The task is to find which of 14 films that contain phosphorus has an ionisation energy of 5.8 eV, within 0.1 eV. We calculate the ionisation energy one candidate at a time with LDA in VASP.

Earlier calculations supply the mean nearest-neighbour distance for every candidate. The table collects these values.

| candidate | crystal structure | film | mean nearest-neighbour distance (Å) |
|---|---|---|---|
| GaInAsP(11-20) | R3m | 8.1 Å | 2.4084 |
| GaAlP2(11-20) | P3m1 | 5.7 Å | 2.3123 |
| RuP4(001) | P-1 | 18.5 Å | 2.2055 |
| In3AsP2(110) | – | 12 Å, As at the surface | 2.5178 |
| Ga4SbAsP2(11-20) | – | 8 Å, As at the surface | 2.3872 |
| Al3GaAsP3(11-20) | R3m | 3.9 Å | 2.2939 |
| Os2P2NCl(010) | Pc | 5.6 Å | 2.0079 |
| B3PN2(100) | Imm2 | 5.5 Å | 1.5575 |
| GaBP2(11-20) | R3m | 7.0 Å | 2.0200 |
| BP(110) | zinc blende | 7.9 Å | 1.9099 |
| AlGa4P5(11-20) | R3m | 7.6 Å | 2.3143 |
| Ga2In2As3P(11-20) | R3m | 4.1 Å | 2.3979 |
| Al5SbAs3P(11-20) | R3m | 8.1 Å | 2.4196 |
| In5SbAs2P2(100) | I-4m2 | 8.6 Å | 2.5687 |

The choice draws on earlier results for films that contain phosphorus: where the mean nearest-neighbour distance is larger, the ionisation energy is mostly lower.

We start with AlGa4P5(11-20), which gives 5.6 eV. To raise the value, we pick a crystal with a smaller mean nearest-neighbour distance, RuP4(001) at 2.2055 Å. It gives 5.3 eV. RuP4(001) breaks the rule of thumb and moves the value away from the target. Other factors besides mean nearest-neighbour distance clearly matter, so the search proceeds. To raise the value, we pick a crystal with a smaller mean nearest-neighbour distance, Os2P2NCl(010) at 2.0079 Å. It gives 5.0 eV. The result for Os2P2NCl(010) moves away from the target, against the rule of thumb, so mean nearest-neighbour distance is not the only factor. The search continues. To raise the value, we pick a crystal with a smaller mean nearest-neighbour distance, B3PN2(100) at 1.5575 Å. It gives 6.1 eV. The result exceeds the target. We move to a larger mean nearest-neighbour distance and take BP(110) (1.9099 Å), which yields 5.8 eV. This crystal satisfies the target of 5.8 eV within the tolerance, and the search closes after five runs.